Which strain along [110] under uniaxial stress gives BeO (P4_2/mnm) the wanted band gap

For BeO (P4_2/mnm), the strain along [110] under uniaxial stress is varied until the band gap comes within 0.010 eV of 10.849 eV. All runs use GLLB-SC in GPAW 26.7.0. Structures were relaxed beforehand with HSE06. The settings that can be computed are -2, -1, 0, +1 and +2 %.

First run: 11.025 eV at 0 %. The value lies above the target. A second point is needed. At -2 %, the result is 11.045 eV. The value moved away from the target. The search turns to +1 %, on the other side. The result is 10.937 eV. The direction was right, the distance too short. A run at +2 % gives 10.845 eV. The search ends here, after four runs. The result is within the tolerance.